# Screening crystals that contain phosphorus for a target maximum zone-centre phonon frequency without LO shift

This search goes through 8 crystals that contain phosphorus, one at a time, until one shows a maximum zone-centre phonon frequency without LO shift of 351.9 cm⁻¹ within 4.0 cm⁻¹. Method: PET-OMat-S in UPET. From earlier calculations, bulk modulus for each candidate is as follows.

| candidate | structure | bulk modulus (GPa) |
|---|---|---|
| Y2Sc3InP6 | Cm | 85.23 |
| Al4Bi2SbP | Pmm2 | 48.54 |
| Cs2HfPCl | P-6m2 | 27.00 |
| In4As2PN | P-42m | 60.88 |
| AlGa3P3N | Pmm2 | 90.50 |
| Ba2PbP2 | Cmc2_1 | 30.78 |
| FeMoBiP | Pm | 98.40 |
| NbP | I4_1md | 180.25 |

The choice follows earlier results for crystals that contain phosphorus: those with a higher bulk modulus mostly have a higher maximum zone-centre phonon frequency without LO shift as well.

The first candidate is In4As2PN. Its maximum zone-centre phonon frequency without LO shift comes out as 393.8 cm⁻¹.

That is too high, so the next candidate should have a lower bulk modulus: Ba2PbP2, with 30.78 GPa, which gives 249.4 cm⁻¹.

Linear estimate from the last two results: a bulk modulus of about 52.15 GPa. Next is Al4Bi2SbP (48.54 GPa), the closest left, with 351.6 cm⁻¹.

That matches the target of 351.9 cm⁻¹ within the tolerance. Search done after three runs.